This search looks among 11 crystals of space group C2/m that contain oxygen for one whose band gap equals 4.794 eV, within 0.200 eV. Candidates are calculated one after the other with HSE06 in the unnamed code. The calculations start from structures that were relaxed earlier with r2SCAN.

The search is guided by the mean atomic mass, which is known for each candidate and listed here.

| candidate | mean atomic mass (u) |
|---|---|
| LaNbO4 | 49 |
| Ba2Nb2O7 | 52 |
| Sr2Nb2O7 | 43 |
| Sc2Ge2O7 | 32 |
| Mg2GeSnO6 | 34 |
| GaIn2Cu3O6 | 49 |
| In4PIO4 | 68 |
| Ca2Nb2O7 | 34 |
| Sc2Si2O7 | 23 |
| Nb2O5 | 38 |
| Mg2Nb2O7 | 31 |

Earlier results for crystals of space group C2/m that contain oxygen show that those with a higher mean atomic mass mostly have a smaller band gap. The next candidate is chosen with this in mind. The first candidate is Sc2Si2O7, with a calculated band gap of 6.387 eV. The last result exceeds the target, so Mg2GeSnO6 is calculated next, with a higher mean atomic mass of 34 u. It gives 4.193 eV. By a straight line through the two latest results, the target lies near a mean atomic mass of 31 u. So next is Mg2Nb2O7, at 31 u: 4.984 eV. That meets the target of 4.794 eV within the tolerance, and the search stops after three runs.